To find a crystal among 12 crystals of two elements whose maximum atomic spin moment equals 1.925 μB within 0.060 μB, we calculated the maximum atomic spin moment candidate by candidate using LDA in GPAW. Prior to these calculations, the crystal structures were relaxed with PBEsol. Earlier calculations provide the density of states near the Fermi level for each candidate, and these values are collected in the following table.

\begin{tabular}{lrr}
\hline
candidate & structure & DOS within 0.2 eV of the Fermi level (states/eV per atom) \\
\hline
TaFe2 & cubic Laves & 1.35 \\
Co3Pd & Imm2 & 0.90 \\
CoAg & P2/m & 1.17 \\
GaFe3 & Cu3Au type & 0.64 \\
Fe7Mo & Im-3m & 0.77 \\
Co5Cu & C2/m & 1.02 \\
CrS & NiAs type & 0.93 \\
CoRu & R-3m & 1.39 \\
Ni3Pt & Cu3Au type & 1.72 \\
CoPd & R-3m & 1.11 \\
MnFe3 & R-3m & 1.26 \\
Co2B & I4/mcm & 1.10 \\
\hline
\end{tabular}

Since earlier results for crystals of two elements show that a smaller maximum atomic spin moment is mostly found where the density of states near the Fermi level is higher, the search was directed accordingly.

We began with Ni3Pt, for which the calculation yields 0.627 μB. As the value lies below the target, the search continued with Co2B, which has a lower density of states near the Fermi level of 1.10 states/eV per atom and gives 0.833 μB. The value falls short of the target, and we therefore selected GaFe3, whose density of states near the Fermi level of 0.64 states/eV per atom is lower. Its calculation gives 2.196 μB. A straight line through the last two results puts the target at a density of states near the Fermi level of about 0.73 states/eV per atom. Of those left, Fe7Mo comes nearest (0.77 states/eV per atom), and it gives 2.251 μB. Against the rule of thumb, Fe7Mo yields a value further from the target, so the density of states near the Fermi level alone cannot account for the trend. We continued with the candidates still left. As the value lies above the target, the search continued with CrS, which has a higher density of states near the Fermi level of 0.93 states/eV per atom and gives 1.896 μB. The crystal thus meets the target of 1.925 μB within the tolerance and is the one the search was aimed at.